The pressure at which the volume per atom of SiCO4 (Cmmm) equals 6.48 Å³ within 0.03 Å³ is sought. Calculations are carried out with LDA in Quantum ESPRESSO 7.5. The available settings are limited to 0, 5, 10, 15 and 20 GPa, and no runs are possible at other values.

The search is started at 10 GPa, where 6.59 Å³ is found. The next setting is 20 GPa, since the value so far is too high and pressure lowers the volume per atom. The run with 20 GPa returns 6.36 Å³. A straight line through the last two runs reaches the target at about 14.8 GPa. The nearest available setting, 15 GPa, is used next and gives 6.47 Å³. This result is accepted as within the tolerance, and the search is concluded.